Adjusting biaxial strain in the (001) plane to reach a target density for Ta2AsP (Imm2)

Search over biaxial strain in the (001) plane for Ta2AsP (Imm2): the density should come to 11.669 g/cm³ within 0.010 g/cm³. Calculations: PBE, GPAW. Calculations can be done at -2.25, -1.5, -0.75 and 0 % only.

Initial setting 0 % gives 11.580 g/cm³. Current value: too low. It is known that stretching a crystal usually lowers its density. This points to −1.5 % as the next setting, and it gives 11.757 g/cm³. Drawing a straight line through the last two results gives about −0.75 %. −0.75 % is the nearest setting and yields 11.669 g/cm³. That lies close enough to the target of 11.669 g/cm³, and the search stops here after three runs.